## Identifying one of the crystals that contain germanium with a specified effective hole mass

The task is to find which of 11 crystals that contain germanium has an effective hole mass of 0.384 mₑ, within 0.020 mₑ. The effective hole mass is calculated for one candidate at a time with PBEsol in GPAW 26.7.0. The structures used here are those obtained from a relaxation with rev-vdW-DF2.

The minimum direct gap of each candidate is known from earlier calculations and is listed below.

\begin{tabular}{lr}
\hline
candidate & minimum direct gap (eV) \\
\hline
Ge2SeS (Pmc2\_1) & 1.0 \\
GeSnSeS (Pm) & 0.8 \\
Ge3SnSe2S2 (Pm) & 0.9 \\
Ge4TeSe2S (Pm) & 0.6 \\
Ge7SnSe6S2 (Pm) & 0.8 \\
Ge2SeS (Pmn2\_1) & 1.0 \\
Ge2BiSbTe5 (P3m1) & 0.4 \\
GeBi3SbTe7 (P3m1) & 0.3 \\
ScGeSb3Te7 (P3m1) & 0.4 \\
Ge4SeS3 (Pm) & 1.1 \\
GeBi3SbS7 (P3m1) & 0.5 \\
\hline
\end{tabular}

For crystals that contain germanium, previous results indicate that the effective hole mass is mostly larger when the minimum direct gap is larger. This is used to order the candidates.

For Ge2BiSbTe5, the first candidate, the calculation gave 0.057 mₑ. Too low. Following the rule of thumb, Ge3SnSe2S2 was chosen next for its larger minimum direct gap of 0.9 eV, and it gave 0.390 mₑ. This identifies the crystal in question, and no further candidates were examined.